## Finding the biaxial strain in the (001) plane that gives InIr (CsCl type) its wanted volume per atom

At which biaxial strain in the (001) plane does the volume per atom of InIr (CsCl type) reach 17.6 Å³, within 0.1 Å³? Calculations with PET-OMat-S in UPET 0.3.1 answer this. Only the settings 0, +1, +2 and +3 % are available for a run, and the search stays within them.

The first run, at 0 %, gives 17.2 Å³. So far the value is too low. We know that stretching a crystal usually gives it more volume. This points to +2 % as the next setting, and it yields 17.4 Å³.

We continue in the same direction to +3 %, since the last step did not go far enough. The result is 17.6 Å³. This meets the target of 17.6 Å³ within the tolerance, after three runs in total.